This section asks which share of Si replaced by Sn gives Si5Ge3 (Cm) a volume per atom of 25.512 Å³, within 0.400 Å³, and answers it with PBE calculations in CP2K. Calculations can be done at 0, 40, 60 and 80 % and at no other setting.

Starting at 60 %, the result is 27.658 Å³. Too high as it stands, the result leaves the direction open, so a second run is made at 80 %, giving 29.802 Å³. By a linear estimate from the last two runs, the target lies at about 40 %. The next run is at 40 %, the nearest available setting, and gives 25.502 Å³. This is within the tolerance, and the search ends.